Calculations with PET-OMat-S in UPET were used to determine at which biaxial strain in the (100) plane the volume per atom of Cu2ZnSnSe4 (I-4) came to 24.052 Å³, within 0.010 Å³. Runs could be performed only at -0.5, 0, +0.5 and +1 %.

At 0 %, the first run gave 23.882 Å³. At this stage the result was too low. It is known that stretching a crystal usually gives it more volume, so the search moved to +0.5 %. There the value was 23.965 Å³.

A straight line through the last two runs reached the target at about +1.02 %. The nearest available setting was +1 %, which gave 24.051 Å³. This met the target within the tolerance, which concluded the search.

For reference, the runs were gathered in the following table in chronological order.

```
strain (%)  volume per atom (Å³)
0                         23.882
0.5                       23.965
1                         24.051
```